Question: at which shear strain between [110] and [001] does the minimum direct gap of In2CdSe4 (P-42m) reach 0.82 eV, within 0.01 eV? The answer is obtained from PBEsol calculations in Quantum ESPRESSO 7.5. Calculations are available only at 0, +2.25, +4.5 and +6.75 %.

The search begins at 0 % with a result of 0.87 eV. The value from the first run, taken at the outermost setting, was too high. This left one side of the range open, and +2.25 % was tried next, with the result 0.82 eV. This meets the target within the tolerance. No further runs were made.